The task is to find a maximum zone-centre phonon frequency without LO shift of 200 cm⁻¹, within 10 cm⁻¹, among 14 crystals of space group R3m. Candidates are calculated one at a time using PBE+D3(BJ) in VASP 6.6.1. For every candidate, the mean atomic mass is known beforehand and given below.

| candidate | mean atomic mass (u) |
|---|---|
| InBi3Se3S3 | 107.49 |
| NaAsNF | 32.73 |
| In2SeS | 85.17 |
| Al2SeS | 41.25 |
| Ga2SeS | 62.62 |
| AgBiPI | 118.68 |
| GaInTe2 | 109.94 |
| PtSO | 81.05 |
| Ga2PBr | 62.58 |
| SbAsSe3 | 86.72 |
| AlBiO3 | 56.79 |
| BiAsTe2S | 114.23 |
| ScSbTe2S | 90.80 |
| SbAsTe2S | 96.79 |

For crystals of space group R3m, earlier results link a higher mean atomic mass to a lower maximum zone-centre phonon frequency without LO shift in most cases. Candidates are picked with this in mind.

Starting with Ga2SeS, we obtain 331 cm⁻¹. Since the value is above the target, we turn to SbAsSe3, with a higher mean atomic mass of 86.72 u. It returns 226 cm⁻¹. A straight line through the last two results puts the target at a mean atomic mass of about 92.69 u. Of the remaining candidates, ScSbTe2S comes nearest (90.80 u), and it gives 267 cm⁻¹. Contrary to the rule of thumb, the result for ScSbTe2S is further from the target. So the mean atomic mass does not fully determine the outcome. The search goes on. To bring the value down, the next candidate has a higher mean atomic mass. This is InBi3Se3S3 at 107.49 u, giving 254 cm⁻¹. The result exceeds the target. We move to a higher mean atomic mass and take BiAsTe2S (114.23 u), which yields 206 cm⁻¹. This is within the tolerance, so this crystal is the one sought.